The question was which of 11 crystals that contain cobalt would reach a Young's modulus of 233.3 GPa, to within 5.0 GPa. To answer it, the Young's modulus was calculated for one candidate after another with MACE-MPA-0, using MACE. Before the search, the volume per atom of each candidate was collected from earlier calculations:

| candidate | volume per atom (Å³) |
|---|---|
| Ta2CoW (Heusler) | 15.69 |
| Al2CoAg (P4/mmm) | 13.80 |
| Fe3CoNi6Pt2 (Pm) | 12.10 |
| NbAl2Co (I-4m2) | 14.73 |
| CoRuSi2 (P2_1) | 12.07 |
| CoCuAgIr (P3m1) | 14.09 |
| Hf2CoAuSn2 (R3m) | 20.66 |
| Co3RuSi2Ge2 (Cm) | 13.23 |
| Fe2CoNi2Pt3 (Pmmm) | 13.22 |
| MnCo2Ni2Pt3 (P4mm) | 13.14 |
| FeCo2SnC (P4/mmm) | 11.23 |

Among crystals that contain cobalt, a larger volume per atom had mostly come with a lower Young's modulus in earlier results, so this trend was followed when picking candidates. For the first candidate, Hf2CoAuSn2, the Young's modulus was 139.7 GPa. This was too low, so a crystal with a smaller volume per atom was chosen next: Ta2CoW, whose volume per atom was 15.69 Å³. It gave 228.5 GPa. This identified the crystal that had been sought, so no more candidates were checked.